Target: a density of 5.742 g/cm³ for BSb (zinc blende), within 0.050 g/cm³. The setting varied is share of Sb replaced by As, and the density is calculated with AM05 using VASP. Only the following settings can be checked: 0, 25, 50, 75 and 100 %.

At 25 %, the starting point, the result is 5.979 g/cm³.

That is too high, and one run does not show which way to go. A second run at 75 % gives 5.522 g/cm³.

A straight line through the last two runs reaches the target at about 51 %. The nearest available setting is 50 %, which gives 5.771 g/cm³.

The result meets the target (5.742 g/cm³) within tolerance. Search complete.